At what share of Te replaced by P does AuTe2I (Pmma) reach a density of states near the Fermi level of 0.376 states/eV per atom, to within 0.020 states/eV per atom? Calculations with optB88-vdW in SIESTA can settle this. The settings available are 0, 25, 50, 75 and 100 %. No other values can be run.

I started at 50 %, which gives 0.499 states/eV per atom. Too high, but a single run doesn't show the trend. A second run at 0 % gives 0.290 states/eV per atom. Drawing a straight line through the last two points puts the target near 21 %. The closest setting I can use is 25 %, and it gives 0.374 states/eV per atom. That meets the target within the tolerance, and the search ends here.

For reference, here are all the runs described above, in the order they were made:

```
share replaced (%)  DOS within 0.4 eV of the Fermi level (states/eV per atom)
50                                                                      0.499
0                                                                       0.290
25                                                                      0.374
```